The question is which pressure brings the elastic constant C13 of BAsO4 (I-4) to 73.62 GPa within 2.00 GPa. It is answered by runs with PBEsol in Quantum ESPRESSO 7.5. Runs are possible only at 0, 3, 6 and 9 GPa.

The first run, at 0 GPa, gives 44.60 GPa. The first run used a setting at one end of the range. Its value was too low. Only settings on one side remain. The next run uses 6 GPa. It gives 73.67 GPa. This is within the tolerance of the target. The search ends with two runs in total.